Our question concerns TaC (rock salt): which biaxial strain in the (001) plane yields a volume per atom of 11.54 Å³ within 0.03 Å³? We proceed by running rVV10 calculations in Quantum ESPRESSO 7.5. Since calculations could be done at -1.6, -0.8, 0, +0.8 and +1.6 % only, the question must be answered among these values.

The search opens with a run at -0.8 %, which gives 11.23 Å³. +0.8 % is the next choice: the value is too low, and stretching a crystal usually gives it more volume. It yields 11.54 Å³. We have thus reached 11.54 Å³ within the tolerance, and the search finishes here.